The question is which of 11 crystals that contain magnesium has a formation energy of −0.23 eV/atom, within 0.03 eV/atom. We calculate the formation energy one candidate at a time with PET-MAD-S 1.6 in UPET.

The mean nearest-neighbour distance for each candidate is already known from earlier calculations:

\begin{tabular}{lr}
\hline
candidate & mean nearest-neighbour distance (Å) \\
\hline
Mg2GaTl (F-43m) & 3.10 \\
MgAu4S6 (R-3m) & 2.43 \\
Mg4HfN4 (P-43m) & 2.09 \\
MgAg (CsCl type) & 2.86 \\
Mg4SiGe2SnN8 (P1) & 1.89 \\
Mg5ZnBiAsP2 (Amm2) & 2.50 \\
MgCd5Se3S3 (P3m1) & 2.56 \\
MgCuAsCl (I-4m2) & 2.54 \\
MgZnCd2S4 (P3m1) & 2.43 \\
Mg2AsF (R3m) & 2.23 \\
MgAuSb (half-Heusler) & 2.81 \\
\hline
\end{tabular}

For crystals that contain magnesium, earlier results point to a trend: the mean nearest-neighbour distance and the formation energy mostly rise together. So a larger mean nearest-neighbour distance suggests a higher formation energy, and we pick accordingly.

1. The first candidate is MgAu4S6, and its formation energy comes out at −0.28 eV/atom.
2. Below target, so on to Mg5ZnBiAsP2, where the mean nearest-neighbour distance is larger (2.50 Å). It gives −0.43 eV/atom.
3. That went the wrong way. Mg5ZnBiAsP2 does not follow the rule of thumb, which tells us mean nearest-neighbour distance is not all that counts. On with the search. Since the value is too low, we try MgCd5Se3S3, which has a larger mean nearest-neighbour distance of 2.56 Å. Result: −0.92 eV/atom.
4. Against the rule of thumb, MgCd5Se3S3 ends up further from the target. Mean nearest-neighbour distance is only part of the picture, so the search goes on. Since the value is too low, we try MgAg, which has a larger mean nearest-neighbour distance of 2.86 Å. Result: −0.22 eV/atom.

That matches the target of −0.23 eV/atom, and the search ends with this crystal.